## Finding the pressure that gives GePb4C3 (P-4m2) its wanted lattice parameter c

Calculations with PBE in the unnamed code tell us at which pressure the lattice parameter c of GePb4C3 (P-4m2) equals 11.67 Å within 0.02 Å. The available runs use 0, 2, 4 and 6 GPa, and nothing lies in between.

We start at 0 GPa and obtain 11.89 Å. At this point the value is too high. The next run uses 2 GPa, because pressure usually shortens the lattice parameters, and it gives 11.76 Å.

A linear estimate gives about 3.4 GPa. Since 4 GPa is the nearest available setting, we run it and get 11.66 Å. This lies within the tolerance, so the search stops after three runs.